### Volume per atom of Al2Ir (P4/mmm) as a function of biaxial strain in the (001) plane

Which biaxial strain in the (001) plane gives Al2Ir (P4/mmm) a volume per atom of 17.5 Å³, within 0.1 Å³? This is found by calculation, with PBE in VASP 6.6.1. The available settings are 0, +1, +2 and +3 %, and no others.

First run at 0 %: the result is 17.2 Å³.

+1 % is tried next because the value so far is too low and stretching a crystal usually gives it more volume. The result is 17.5 Å³.

That is within the tolerance, so the search ends here.